The study seeks the biaxial strain in the (110) plane at which TiSiC2 (P-4m2) has a band gap of 0.377 eV, within 0.010 eV. We run PBE in SIESTA to find it. A relaxation with PBEsol precedes these calculations and fixes the structures. Runs are available at -2, -1, 0, +1 and +2 % and at no other setting.

Our first run uses 0 % and returns 0.402 eV.

Since the value exceeds the target and one run gives no direction, we add a run at -1 %. It returns 0.459 eV.

The last change takes the value away from the target, so we calculate at +1 %, on the other side, and get 0.344 eV.

Settings 0 % and +1 % are neighbours, and their results enclose the target of 0.377 eV. Neither result lies within the tolerance, so the search stops without a match. The nearest result belongs to 0 % (0.402 eV), and a straight line between the two reaches 0.377 eV at roughly +0.4 %.